For GaBP2 (P3m1), we search for the pressure that brings the lattice parameter a to 3.438 Å, within 0.003 Å. Each run uses PET-MAD-S 1.6 in UPET 0.3.1. Only the settings 0, 1.5, 3 and 6 GPa are available for a run, and the search stays within them.

Starting at 0 GPa, we find 3.503 Å. The current result is too high. Since pressure usually shortens the lattice parameters, the next run moves to 1.5 GPa, which gives 3.486 Å.

From a straight line through the last two points, the target lies at about 5.7 GPa. The nearest setting, 6 GPa, gives 3.440 Å. With this value inside the tolerance, no further run is needed.